Runs with PBEsol in Quantum ESPRESSO are used to find the share of Ca replaced by Sr at which Ca3SbN (Pm-3m) reaches a volume per atom of 23.841 Å³. A deviation of up to 0.200 Å³ is accepted. Calculations can be done for 0, 33.3, 66.7 and 100 % and for no other setting.

At 66.7 %, the first run yields 25.453 Å³. The value is above the target. The direction is not yet known, so a second run follows at 100 %. It gives 27.018 Å³.

A straight line through the two latest points suggests 32 %. Running at 33.3 %, as close as the settings allow, gives 23.841 Å³. This falls within the tolerance of the target value, 23.841 Å³. The search ends after three runs.